Using the unnamed code with r2SCAN, I determine which of 14 crystals of space group P6_3mc has a minimum direct gap of 2.8 eV, to within 0.1 eV, by calculating one candidate after another. Earlier calculations give the following mean nearest-neighbour distance for the candidates.

<table>
<tr><th>candidate</th><th>mean nearest-neighbour distance (Å)</th></tr>
<tr><td>AlGaInAs3</td><td>2.4866</td></tr>
<tr><td>Ga3InN4</td><td>1.9750</td></tr>
<tr><td>H4NF</td><td>1.1441</td></tr>
<tr><td>Zn2GeO3</td><td>1.9702</td></tr>
<tr><td>CdHClO</td><td>1.7297</td></tr>
<tr><td>Zn2CdSe3</td><td>2.4843</td></tr>
<tr><td>SrSnS3</td><td>2.6334</td></tr>
<tr><td>ZnSe</td><td>2.4529</td></tr>
<tr><td>Zn2CdTe3</td><td>2.6800</td></tr>
<tr><td>GeSnO4</td><td>1.7506</td></tr>
<tr><td>ZrC</td><td>2.1952</td></tr>
<tr><td>Al2GaN3</td><td>1.9010</td></tr>
<tr><td>La4CdS6O</td><td>2.5914</td></tr>
<tr><td>CaCdGeP2</td><td>2.5880</td></tr>
</table>

For crystals of space group P6_3mc, earlier results show the mean nearest-neighbour distance and the minimum direct gap mostly moving in opposite directions: a larger mean nearest-neighbour distance, a smaller minimum direct gap. I choose the candidates with this in mind. My first calculation is for Ga3InN4. It gives 1.5 eV. Too low. The next candidate has a smaller mean nearest-neighbour distance: CdHClO (1.7297 Å). The result is 3.1 eV. Drawing a straight line through the last two results gives a mean nearest-neighbour distance of about 1.7757 Å for the target. Of those left, GeSnO4 is closest, at 1.7506 Å. The result is 2.9 eV. This crystal is the one I was looking for, so the search ends here.